Problem: at which strain along [0001] under uniaxial stress does the volume per atom of Al3Ga2InN6 (P3m1) reach 11.300 Å³, within 0.010 Å³? We answer this with calculations using PET-MAD-S 1.6+D3(BJ) in UPET. The allowed settings are -3, -2, -1 and 0 %, and no others.

We begin at -2 %. The result is 11.332 Å³. We have a value that is too high. It is known that stretching a crystal usually gives it more volume. That points the search toward -3 %. With -3 % we obtain 11.275 Å³. No available setting meets the tolerance. The target 11.300 Å³ falls between the results for -3 % and -2 %, which are neighbours. We report -3 % as the closest, giving 11.275 Å³. Linear interpolation puts the target near -2.6 %.